## Searching over biaxial strain in the (001) plane for a target strain normal to the plane in TaNb3C4 (Cmmm)

At which biaxial strain in the (001) plane does the strain normal to the plane of TaNb3C4 (Cmmm) come to 0.533 %, within 0.100 %? I answered this with PBE calculations in VASP 6.6.1. Runs can be done at -2, -1, +1 and +2 % and at no other setting.

The search began at +2 %, with a result of -1.146 %. The current value is too low. A crystal that is stretched in a plane usually gets thinner across it, so I chose +1 % as the next setting. It gave -0.576 %. Following a straight line through the last two runs leads to about -0.9 %. The nearest available setting, -1 %, gave 0.590 %. Since this lies within the tolerance, no further runs were needed. The search took three runs in total.

All runs mentioned so far are listed below in the order in which they were run.

```
strain (%)  normal strain (%)
2                      -1.146
1                      -0.576
-1                      0.590
```